**The mean nearest-neighbour distance of HfTiNb2C4 (C2/m) as a function of biaxial strain in the (100) plane**

Using LDA in SIESTA 5.4.2, we look for the biaxial strain in the (100) plane at which HfTiNb2C4 (C2/m) reaches a mean nearest-neighbour distance of 2.1926 Å, allowing a deviation of 0.0008 Å. It is worth keeping in mind that the runs are limited to a fixed set of settings, namely -1.5, -1, -0.5 and 0 %.

The first run, at 0 %, gives 2.1945 Å. As stretching a crystal usually moves its atoms apart, and the present value is too high, the search moves towards -1 %. With this setting we obtain 2.1867 Å. The runs at -1 % and 0 % fall on either side of the target, so we try -0.5 % between them. This yields 2.1906 Å. Since -0.5 % and 0 % are adjacent settings and the target of 2.1926 Å lies between their results, the search cannot be refined any further. Neither result is within the tolerance. We report 0 % as the closer one, with 2.1945 Å. Drawing a straight line between the two results, the target would be reached at about -0.24 %.